## The biaxial strain in the (001) plane at which YTaO4 (P2/c) reaches a given density

The question here is what biaxial strain in the (001) plane brings the density of YTaO4 (P2/c) to 7.648 g/cm³, within 0.020 g/cm³. Runs with PET-MAD-S 1.6+D3(BJ) in UPET are used to find it. The settings covered by the runs are -2.4, -1.6, -0.8 and 0 %. No other settings can be checked with this data.

The search starts at 0 %, where the result is 7.612 g/cm³. At this point the value is too low. The search continues on the side given by the fact that stretching a crystal usually lowers its density, which leads to -0.8 % and a result of 7.691 g/cm³. The results for -0.8 % and 0 % bracket the target of 7.648 g/cm³. These are neighbouring settings, and neither gives a result inside the tolerance. The best available is 0 %, which gives 7.612 g/cm³. Drawing a straight line between the two results, the target would be reached at about -0.36 %.